**Finding a crystal with a set bulk modulus among crystals of four elements**

Using MACE-MPA-0+D3(BJ) in MACE 0.3.16, we calculate the bulk modulus of 11 crystals of four elements one by one until a value of 165 GPa, within 5 GPa, turns up. Earlier calculations give the following values of volume per atom for the candidates:

```json
[
  {"candidate": "Zn5CdSe2S4", "structure": "P3m1", "volume per atom (Å³)": 21.462},
  {"candidate": "ZrHf3Se2S6", "structure": "Cm", "volume per atom (Å³)": 22.268},
  {"candidate": "BaSr2Hf3O9", "structure": "P-3m1", "volume per atom (Å³)": 14.197},
  {"candidate": "Ba2InSbO6", "structure": "P4/mmm", "volume per atom (Å³)": 14.717},
  {"candidate": "GePbCO", "structure": "P3m1", "volume per atom (Å³)": 15.742},
  {"candidate": "Zn3Hg3SeS5", "structure": "P3m1", "volume per atom (Å³)": 23.063},
  {"candidate": "BaZr2PbO6", "structure": "Fm-3m", "volume per atom (Å³)": 14.907},
  {"candidate": "RbLiNb2O6", "structure": "R3", "volume per atom (Å³)": 16.082},
  {"candidate": "ScZnGaO4", "structure": "Imma", "volume per atom (Å³)": 11.365},
  {"candidate": "Zr3Hf4TiS16", "structure": "P-3m1", "volume per atom (Å³)": 21.515},
  {"candidate": "Cs2ZnS2O6", "structure": "R-3m", "volume per atom (Å³)": 17.163}
]
```

Earlier results for crystals of four elements show that those with a larger volume per atom mostly have a lower bulk modulus. We use this to guide the choice. For Zr3Hf4TiS16, the first crystal calculated, the bulk modulus is 44 GPa. The result is below the target, which points to a crystal with a smaller volume per atom. For BaSr2Hf3O9, with a volume per atom of 14.197 Å³, the value obtained is 168 GPa. The value is within the tolerance, so the search ends with this crystal after two runs.